## A search by mean nearest-neighbour distance among crystals that contain tantalum

We search 13 crystals that contain tantalum for one whose mean nearest-neighbour distance equals 2.7748 Å within 0.0300 Å. Each candidate in turn gets a calculation with PBE in VASP 6.6.1. For every candidate, we already know the mean atomic mass, listed here:

```
candidate  structure  mean atomic mass (u)
Ta2GeSn         P3m1                138.31
TaNiWMo        F-43m                129.86
TiTaNbN3       P-6m2                 60.62
ZrTaCN          P3m1                 74.55
Ta2Fe4O9       P-3c1                 48.62
Hf2TaC2N       P-3m1                 95.99
Ta4Nb2N3        C2/m                105.74
KLiTa2O6        Cmmm                 50.39
Zr3Ta3Ga4       Amm2                109.54
Ta2NbC3       Pmc2_1                 81.81
Zr2TaAlW4     P4/mmm                140.72
TaNbAl6         C2/m                 54.47
TaSbN2O         Fmmm                 69.34
```

To choose among the candidates, the search uses what earlier results show for crystals that contain tantalum, namely that a higher mean atomic mass mostly comes with a larger mean nearest-neighbour distance.

We begin with Hf2TaC2N and obtain 2.2657 Å. Too low, so we pick a crystal with a higher mean atomic mass, namely Zr2TaAlW4 at 140.72 u. It yields 2.8208 Å. A straight line through the last two results puts the target at a mean atomic mass of about 137.01 u. Among the crystals left, Ta2GeSn comes nearest with 138.31 u, and it gives 2.7579 Å. That matches the target of 2.7748 Å, and the search stops after three runs.